Finding the pressure that gives Mg2Zn3O5 (I-4m2) a target minimum direct gap

Here I determine, with PBE calculations in VASP, the pressure at which Mg2Zn3O5 (I-4m2) has a minimum direct gap of 1.72 eV within 0.01 eV. Runs were possible only at 0, 3, 6 and 12 GPa, so the answer is limited to these settings.

Starting at 0 GPa, I get 1.53 eV. The first run uses the setting at one end of the range and gives a value that is too low. Only settings on one side remain, so 6 GPa comes next. It gives 1.63 eV.

From a straight line through the last two points, the target should lie at about 11.4 GPa. The closest setting I can use is 12 GPa, and it gives 1.73 eV. This result is within the tolerance, which ends the search after three runs.